At what biaxial strain in the (100) plane does the in-plane stress of Tl5Te3 (I4/mcm) reach -0.687 GPa, to within 0.100 GPa? We answer this with calculations using PBEsol in VASP. We are restricted to the settings -2, -1, +1 and +2 %, since runs are possible at these and at no others.

Starting at +1 %, the result is 0.547 GPa. As the current value is too high and more stretching needs more tensile stress, the search moves to -1 %. This gives -0.623 GPa. This is within the tolerance, so the search stops here.